Using MACE-MPA-0 in MACE, we seek the biaxial strain in the (001) plane for which the volume per atom of Zn7SeS6 (Imm2) comes to 20.442 Å³, allowing a tolerance of 0.010 Å³. Only the settings -1.5, -1, -0.5 and 0 % were available for the calculations, and any answer must be drawn from them.

Starting at 0 %, the calculation returns 20.680 Å³. The value so far was too high. Because stretching a crystal usually gives it more volume, the next run used -0.5 %, which gave 20.602 Å³. Drawing a straight line through the last two results places the target near -1.53 %. The run at -1.5 %, the nearest possible setting, gives 20.438 Å³. That is close enough to the target of 20.442 Å³, and the search is complete after three runs.